The aim is to find the share of In replaced by Sc that brings the lattice parameter c of In2Si2O7 (C2/m) to 4.7217 Å with a tolerance of 0.0020 Å. Calculations are carried out at the PBEsol level in VASP 6.6.1. Runs are available exclusively at 0, 25, 50, 75 and 100 %, and no intermediate settings were examined.

The search begins at 75 %, where the value is 4.7099 Å. With the result too low and only one point available, the trend cannot be inferred, so we also calculate at 25 %, obtaining 4.7247 Å. As the target is enclosed by the runs at 25 % and 75 %, we proceed to 50 %, between them, and obtain 4.7170 Å. The target of 4.7217 Å is bracketed by the neighbouring settings 25 % and 50 %, but both results lie outside the tolerance. The best available setting is 25 %, which gives 4.7247 Å, and a straight-line interpolation puts the target at approximately 35 %.

The runs are tabulated below in the order in which they were made.

```json
[
  {"share replaced (%)": 75, "c (Å)": 4.7099},
  {"share replaced (%)": 25, "c (Å)": 4.7247},
  {"share replaced (%)": 50, "c (Å)": 4.7170}
]
```